The volume per atom of Co3IrSi3Ge (R3) as a function of pressure

For Co3IrSi3Ge (R3), we search for the pressure that gives a volume per atom of 11.79 Å³ within 0.03 Å³. The runs use PET-OMat-S in UPET. Calculations are available only at 0, 2.5, 5 and 7.5 GPa.

We start at 5 GPa. This gives 11.73 Å³. The value so far is too low. Since pressure lowers the volume per atom, the next run uses 0 GPa. It gives 12.01 Å³. The results at 0 GPa and 5 GPa lie on either side of the target. A run at 2.5 GPa gives 11.86 Å³. Results for 2.5 GPa and 5 GPa enclose the target of 11.79 Å³. These settings are neighbours, and both miss the tolerance. The best result is 11.73 Å³, for 5 GPa. Interpolating linearly gives an estimate of about 3.8 GPa.